## Biaxial strain in the (0001) plane as a control on the maximum zone-centre phonon frequency without LO shift of Si3Ge (R3m)

This section traces a search for the biaxial strain in the (0001) plane at which the maximum zone-centre phonon frequency without LO shift of Si3Ge (R3m) equals 418.3 cm⁻¹, within 3.0 cm⁻¹, based on GFN1-xTB calculations performed in tblite 0.8.0. It should be kept in mind that the calculations were restricted to -1.5, 0, +1.5 and +3 %.

We begin at 0 %, where the calculation yields 442.7 cm⁻¹. As the result is too high and the direction of change is not yet known, a second calculation at −1.5 % follows, giving 465.0 cm⁻¹. The last two runs, joined by a straight line, point to roughly +1.6 %. At +1.5 %, the closest setting available, the value is 417.7 cm⁻¹. That result is close enough to the target, so no further runs are needed. In total the search took three runs.

For reference, all of these runs are collected in the following table in the order they were made.

| strain (%) | max. phonon at Γ, no LO shift (cm⁻¹) |
|---|---|
| 0 | 442.7 |
| −1.5 | 465.0 |
| 1.5 | 417.7 |